### Dependence of the band gap of ZnSe (zinc blende) on the thickness of a film with (110) faces

I looked for the thickness of a film with (110) faces at which the band gap of ZnSe (zinc blende) reaches 1.800 eV, within 0.010 eV, by calculating it with BLYP+D3(BJ) in SIESTA. Only 6, 8, 10 and 12 Å can be used as settings.

Starting at 6 Å, I obtain 2.006 eV. First run: an extreme setting, and the value is too high. There is nothing further out in that direction, so the search moves the other way. 8 Å gives 1.984 eV.

That moved the result toward the target without reaching it, so the next run was further along, at 10 Å. It yields 1.870 eV. The change was in the right direction but too small. Going further, to 12 Å, gives 1.803 eV. That is close enough to the target of 1.800 eV, and no further runs were needed.